# Determination of the share of O replaced by Cl at which Al2Ga2SnO8 (C2/m) attains a target lattice parameter b

The aim was to find the share of O replaced by Cl for which the lattice parameter b of Al2Ga2SnO8 (C2/m) equals 3.085 Å to within 0.002 Å. To this end, r2SCAN calculations were run with the unnamed code. Runs are available at 0, 2.5, 4.17 and 6.25 % only.

At 2.5 %, a value of 3.074 Å was obtained in the first run.

With the value below the target and only one run available, a second point was required. At 4.17 %, 3.085 Å was obtained.

The target of 3.085 Å is thus met within the tolerance, and the search is ended after two runs.